Which biaxial strain in the (0001) plane gives SiC (R3m) a minimum direct gap of 3.070 eV? We accept results within 0.006 eV. The calculations use VASP 6.6.1 with PBE. The choice is limited to 0, +1.5, +3 and +4.5 %. A run at a setting in between is not possible.

The first run, at 0 %, gives 3.090 eV.

The first setting lies at the end of the range. Its value is too high. So the search continues on the one side that is left, with +1.5 %. This gives 3.074 eV. It is within the tolerance. So two runs were enough to reach the target.